The lattice parameter c of AlInCdO4 (R3m) depends on the pressure. We seek the setting that gives 27.2215 Å, within 0.0100 Å, using calculations with PBE in VASP. The search is restricted to the settings at which runs can be performed, namely 0, 1.5, 3, 4.5 and 6 GPa.

We begin at 6 GPa, which yields 27.0633 Å. Because pressure usually shortens the lattice parameters, a result that is too low tells us on which side of the current setting to look. The next run uses 4.5 GPa and yields 27.1137 Å.

A linear estimate from the last two results places the target near 1.3 GPa. We therefore run at 1.5 GPa, the nearest setting available, and obtain 27.2150 Å. The result is within the tolerance, so the target of 27.2215 Å is met and no further runs are needed.